Which of 12 crystals of space group Cm has an effective electron mass within 0.010 mₑ of 0.160 mₑ? Candidates are calculated one by one with LDA in CP2K. Geometries come from a prior relaxation with PBE.

The minimum direct gap of each candidate is known from earlier calculations and is listed below.

| candidate | minimum direct gap (eV) |
|---|---|
| ScAlIn2O6 | 2.1 |
| MgZn2CdO4 | 0.7 |
| Zn4TeSeS2 | 0.7 |
| YSc2AlIn2N6 | 1.8 |
| MgSnBi2O6 | 2.8 |
| AlGaIn2O6 | 1.3 |
| Al5GaN6 | 3.6 |
| AlGa2In3N6 | 0.6 |
| AlGaInN3 | 1.2 |
| GaInO3 | 1.0 |
| AlGaO3 | 2.9 |
| Y2ScInN4 | 1.3 |

Among crystals of space group Cm, a larger minimum direct gap has mostly gone with a larger effective electron mass in earlier results. The choice of candidates follows this trend.

The first candidate is ScAlIn2O6, with an effective electron mass of 0.292 mₑ. The value exceeds the target, so the search moves to a smaller minimum direct gap. Y2ScInN4, at 1.3 eV, gives 0.371 mₑ. For Y2ScInN4, the result departs from the rule of thumb and moves away from the target. Factors besides minimum direct gap play a role here. The search proceeds. To bring the value down, AlGa2In3N6 is calculated next, with a smaller minimum direct gap of 0.6 eV. It yields 0.082 mₑ. To bring the value up, GaInO3 is calculated next, with a larger minimum direct gap of 1.0 eV. It yields 0.163 mₑ. With this result the target of 0.160 mₑ is met, and the search stops after four runs.